## The minimum direct gap of crystals that contain hafnium: a targeted search

The question addressed here is which of 13 crystals that contain hafnium reaches a minimum direct gap of 1.73 eV, allowing a deviation of 0.10 eV. Candidates were calculated singly with r2SCAN in VASP 6.6.1.

The table below gives, for each candidate, the mean nearest-neighbour distance obtained in earlier calculations.

| candidate | mean nearest-neighbour distance (Å) |
|---|---|
| Ca3ZrHfO7 (I4mm) | 2.136 |
| HfPbO3 (P6_3/mmc) | 2.153 |
| HfGeO4 (P-6m2) | 1.779 |
| ZrHfO4 (Pban) | 2.050 |
| Mg2HfTiO6 (Fm-3m) | 2.095 |
| HfSi3Ge2N8 (Pm) | 1.773 |
| Sr2HfPbO6 (Pmm2) | 2.188 |
| Rb2HfI6 (Fm-3m) | 3.127 |
| Zr2Hf3O10 (I4/mmm) | 2.186 |
| Zr3HfSe8 (P-4m2) | 2.671 |
| ZrHf3O8 (Immm) | 2.081 |
| CsScHf2O6 (Amm2) | 2.105 |
| Mg2ZrHfO6 (P4/mmm) | 2.189 |

In earlier results for crystals that contain hafnium, crystals with a larger mean nearest-neighbour distance have mostly shown a smaller minimum direct gap. This observation is used to choose among the candidates. A first calculation on Zr3HfSe8 yields 0.72 eV. The value lies below the target. Mg2ZrHfO6, whose mean nearest-neighbour distance is smaller at 2.189 Å, is therefore calculated next and gives 1.76 eV. Since the value is within the tolerance, this crystal is identified as the one sought, and no further candidates need to be examined.